## Finding the biaxial strain in the (11-20) plane that gives NbCrCN (P3m1) the desired volume per atom

At which biaxial strain in the (11-20) plane does the volume per atom of NbCrCN (P3m1) come to 9.870 Å³, within 0.020 Å³? The question was answered with PBE calculations carried out in Quantum ESPRESSO. Runs are available at 0, +1, +2 and +3 % and at no other settings, which means the setting in question can only be one of these.

The initial run is made at 0 % and gives 9.751 Å³. It is known that stretching a crystal usually gives it more volume. With the current value too low, this pointed the search toward +1 %, and the run there gave 9.883 Å³.

This satisfies the tolerance, and the search is complete. By interpolation between the runs, exactly 9.870 Å³ would fall at about +0.90 %.